How the volume per atom of Na6ZnSn2 (C2/m) depends on biaxial strain in the (010) plane: status of the search

This part concerns Na6ZnSn2 (C2/m). Using PET-OMat-S calculations in UPET, I search for the biaxial strain in the (010) plane at which its volume per atom is 27.891 Å³, give or take 0.060 Å³. I can only run calculations at the following settings: -2.4, -1.6, -0.8 and 0 %.

I started at -1.6 %, which gives 28.225 Å³.

The value so far was too high. Since stretching a crystal usually gives it more volume, I moved to -2.4 %, on the side this points to, and obtained 27.852 Å³.

This meets the target within the tolerance, so I concluded the search after two runs.